Which of 10 films with (100) faces has a density of states near the Fermi level of 1.221 states/eV per atom, within 0.040 states/eV per atom? Calculations with PBEsol in the unnamed code answer this, one candidate at a time. The table below gives the mean nearest-neighbour distance of every candidate, taken from earlier calculations.

```
candidate        crystal structure                     film  mean nearest-neighbour distance (Å)
Hf2TiN3(100)                P2_1/m                    5.4 Å                                2.008
Ta5NbV(100)                      –   10 Å, V at the surface                                2.699
ThOsSi3(100)                  I4mm                   12.6 Å                                2.498
Ir2Ru5B14(100)                   –  10 Å, Ir at the surface                                1.896
Fe3Ni2Pt(100)                 Pmma                    3.6 Å                                2.402
ThPt2B2C(100)               I4/mmm                    7.6 Å                                1.902
Nb8Sn(100)                  I4/mmm                    9.8 Å                                2.719
RuB2(100)                     Pmmn                   14.3 Å                                1.903
Ca2CuCl2O2(100)             I4/mmm                    7.6 Å                                2.258
YPd2Ge2(100)                I4/mmm                    6.3 Å                                2.562
```

Among films with (100) faces, a larger mean nearest-neighbour distance has mostly gone together with a higher density of states near the Fermi level in earlier results. The search makes use of this tendency.

For the first candidate, RuB2(100), the density of states near the Fermi level is found to be 0.257 states/eV per atom. The value is below the target, and the next candidate is therefore Nb8Sn(100), whose mean nearest-neighbour distance of 2.719 Å is larger. Its result is 1.228 states/eV per atom. With this value inside the tolerance, the crystal in question has been found.